Calculations with r2SCAN in the unnamed code determine which pressure brings the density of BaPbNCl (Pmm2) to 6.790 g/cm³, within 0.040 g/cm³. For this search, runs are limited to 0, 1.5, 3, 4.5 and 6 GPa.

Run 1 is made at 0 GPa. Result: 5.985 g/cm³. The current value is too low. Since pressure raises the density, the next run moves to 3 GPa, which gives 6.437 g/cm³.

Fitting a straight line to the last two results puts the target near 5.3 GPa. The run is made at 6 GPa, the nearest available setting, and gives 6.805 g/cm³. With this result inside the tolerance of the target, the search is complete.

The table below lists all runs described above in the order in which they were carried out.

```
pressure (GPa)	density (g/cm³)
0	5.985
3	6.437
6	6.805
```